## The band gap of crystals of three elements and the search for a wanted value

The target is a band gap of 11.2 eV, with a tolerance of 0.2 eV, and the candidates are 14 crystals of three elements. Their band gap is calculated one by one with LC-ωPBE in VASP 6.6.1. The crystal structures were not relaxed with the method used for the properties but, in a preceding step, with r2SCAN. Each candidate's mean atomic mass is known from the outset and is listed below.

```
candidate                  mean atomic mass (u)
HfSi3C4 (Amm2)                            38.85
AlBN2 (Pmn2_1)                            16.45
SrSiO3 (cubic perovskite)                 32.74
Al2SbP (R3m)                              51.67
LiNbO3 (R3c)                              29.57
SrTiO3 (cubic perovskite)                 36.70
Cu2SiSe3 (Cc)                             65.35
MgGa2Se4 (I-42m)                          68.52
GaAlN2 (Pmn2_1)                           31.18
Ba3MgO4 (Pm-3m)                           62.54
LiGaC (half-Heusler)                      29.56
BaMgO2 (P4/mmm)                           48.41
Zn3HgTe4 (P-43m)                         113.39
ZrSiO4 (I4_1/amd)                         30.55
```

Earlier results suggest a useful rule for crystals of three elements: where the mean atomic mass is higher, the band gap is mostly smaller. The search followed this rule in choosing candidates.

1. The first candidate is Al2SbP, and its band gap comes out as 5.4 eV.
2. The value falls short of the target, and the search therefore moves to a lower mean atomic mass. For AlBN2, with a mean atomic mass of 16.45 u, the result is 11.1 eV.

This crystal therefore meets the target of 11.2 eV, and no further candidates need to be examined.